**Finding the biaxial strain in the (0001) plane that gives MoN (P6_3mc) a chosen volume per atom**

The question is which biaxial strain in the (0001) plane brings the volume per atom of MoN (P6_3mc) to 9.55 Å³, within 0.03 Å³. Calculations with LDA in VASP 6.6.1 answer it. The available settings are -2, -1, 0, +1 and +2 %. No others can be run.

At 0 %, the first result is 9.71 Å³. The value so far is too high. It is known that stretching a crystal usually gives it more volume. This points to −1 %. The run there gave 9.57 Å³. This is within the tolerance. The search ends.